Among 10 crystals that contain niobium, I look for a density of 10.3 g/cm³ within 0.2 g/cm³. Each candidate is calculated in turn with PET-OMAD-S in UPET 0.3.1. Each candidate's mean atomic mass is known in advance, as listed in the following table.

```
candidate	mean atomic mass (u)
NbRuMo2 (F-43m)	96
NbVS4 (Cmmm)	45
Nb2O5 (C2/m)	38
Ta3Nb (P2/m)	159
Ta2Nb3P5 (R-3m)	80
Hf3NbO8 (Pmm2)	63
NbIn3N4 (Pm-3m)	62
ZrNbSiGe (Pmm2)	71
Nb3VN4 (P-6m2)	48
NbMo2 (Fmmm)	95
```

Among crystals that contain niobium, a higher mean atomic mass has mostly gone with a higher density in earlier results, and I rely on this to choose among the candidates. Nb3VN4 is calculated first and gives 7.9 g/cm³. Since the value is too low, the next candidate should have a higher mean atomic mass. I take ZrNbSiGe (71 u), which yields 6.9 g/cm³. The result for ZrNbSiGe moved away from the target, against the rule of thumb, so the mean atomic mass is not all that matters. With the result below the target, I move to NbRuMo2, whose mean atomic mass of 96 u is higher. The calculation gives 10.4 g/cm³. This crystal is the one sought, as its value is close enough to 10.3 g/cm³ to meet the tolerance.